# Effect of pressure on the mean nearest-neighbour distance of TaNbN2 (Cm)

Target: a mean nearest-neighbour distance of 1.9569 Å for TaNbN2 (Cm), within 0.0007 Å. Setting varied: pressure. Method: MACE-MPA-0 in MACE. Values are available at 0, 3, 6 and 12 GPa. Other settings have no entries.

First run: at 0 GPa, 1.9646 Å.

The last value was too high. It is known that pressure usually brings the atoms closer together. The next run therefore uses 6 GPa, and the result is 1.9570 Å.

That is within the tolerance. In total the search took two runs.